## The hunt for a set band gap among crystals that contain cadmium

There are 11 crystals that contain cadmium to choose from, and the target is a band gap of 1.61 eV, within 0.07 eV. Each candidate gets its own r2SCAN calculation in VASP 6.6.1. The atoms sit where a prior relaxation with PBE placed them. Each candidate comes with a known mean atomic mass, shown in the following table.

```
candidate     structure  mean atomic mass (u)
Cd3HgSe2S2           Pm                  95.0
Mg2ZnCdO4            Pm                  36.3
Cd2TeS             P3m1                  96.1
Cd2TeSe            P3m1                 107.8
MgZn4CdO6            Cm                  41.2
MgCd2Te3           P3m1                 105.3
Cd3Sn3B2C2        P-6m2                  73.9
TlCdAg2            Pmm2                 133.1
Cd8Te3Se5            Cm                 104.8
CdSiGeSnO7           P1                  40.3
MgZnCd6Se5S3         Cm                  78.4
```

A useful pattern holds for crystals that contain cadmium in earlier results: a higher mean atomic mass mostly comes with a smaller band gap.

The search starts with TlCdAg2, which gives 0.00 eV.

To bring the value up, a crystal with a lower mean atomic mass is chosen: Cd3Sn3B2C2, at 73.9 u. It gives 0.00 eV.

Below the target, then. Next in line is Mg2ZnCdO4, chosen for its lower mean atomic mass of 36.3 u, and it gives 1.64 eV.

That meets the target: Mg2ZnCdO4 gives 1.64 eV, after three runs in all.